The question addressed was at which strain along [100] under uniaxial stress the transverse strain of AlGaO3 (C2/m) attains −0.48 %, within 0.05 %. It was answered by CHGNet 0.3.0+D3(BJ) calculations performed with the chgnet package. No runs can be carried out except at -1.6, -0.8, +0.8 and +1.6 %.

The starting point was −1.6 %, for which 0.48 % was found. So far the result is too high. It is known that a crystal that is stretched in one direction usually shrinks across it. Accordingly, +0.8 % is chosen as the next setting, and −0.25 % is obtained.

A straight line through the last two runs reaches the target at about +1.56 %. The nearest available setting, +1.6 %, was used next and gave −0.47 %. The tolerance is met, and the search is concluded with three runs in total.